To find which of 15 crystals of space group P4/mmm has a bulk modulus within 7 GPa of 229 GPa, I calculated the candidates in turn with PBE, using VASP. For each candidate, the volume per atom is known from calculations done before:

```json
[
  {"candidate": "HfTiGe2O6", "volume per atom (Å³)": 12.8},
  {"candidate": "Ba2TiTaO6", "volume per atom (Å³)": 13.7},
  {"candidate": "Sc2PCl3", "volume per atom (Å³)": 22.9},
  {"candidate": "Sr2ZrHfO6", "volume per atom (Å³)": 14.4},
  {"candidate": "ZrCrN2", "volume per atom (Å³)": 10.9},
  {"candidate": "Zn2GaNi3", "volume per atom (Å³)": 12.2},
  {"candidate": "AuPd", "volume per atom (Å³)": 16.5},
  {"candidate": "LiAgBrCl", "volume per atom (Å³)": 21.9},
  {"candidate": "Sn2Pb2SeS3", "volume per atom (Å³)": 26.9},
  {"candidate": "ZrTiC2", "volume per atom (Å³)": 11.7},
  {"candidate": "Sc2PBrCl2", "volume per atom (Å³)": 24.1},
  {"candidate": "ZrTiPb2O6", "volume per atom (Å³)": 13.6},
  {"candidate": "BaCaSn2O6", "volume per atom (Å³)": 14.0},
  {"candidate": "TiAlCo2", "volume per atom (Å³)": 12.5},
  {"candidate": "GaNi3Hg2", "volume per atom (Å³)": 14.7}
]
```

For crystals of space group P4/mmm, previous results suggest that a larger volume per atom tends to mean a lower bulk modulus, and I picked candidates accordingly.

I started with TiAlCo2, whose bulk modulus came out at 172 GPa. That was too low. I tried ZrCrN2 next, with a volume per atom of 10.9 Å³, which is smaller, and found 226 GPa. That makes this the crystal I was after, matching 229 GPa closely enough.